The aim was to find the pressure for which the lattice parameter c of Si (P6_3/mmc) equals 6.33 Å to within 0.01 Å. To this end, SCC-DFTB calculations were run with DFTB+. The accessible settings are restricted to 0, 2, 4 and 8 GPa, and no runs are possible at any other value.

A first calculation was made at 4 GPa, yielding 6.25 Å.

So far the result is too low. It is known that pressure usually shortens the lattice parameters. Accordingly, 0 GPa is chosen as the next setting, and 6.33 Å is obtained. This lies within the tolerance, and the search is ended.